The task is to find the biaxial strain in the (001) plane that gives Ta3VSe10 (Cm) a density of 5.88 g/cm³ within 0.01 g/cm³. Each run is a PBEsol calculation in VASP. Runs are restricted to the following settings: -1, 0, +1 and +2 %.

I started at 0 %, which gives 5.84 g/cm³. So far the value is too low. The next setting follows from the fact that stretching a crystal usually lowers its density, which points to −1 %. Its result is 5.88 g/cm³. That meets the target within the tolerance, and the search ends there.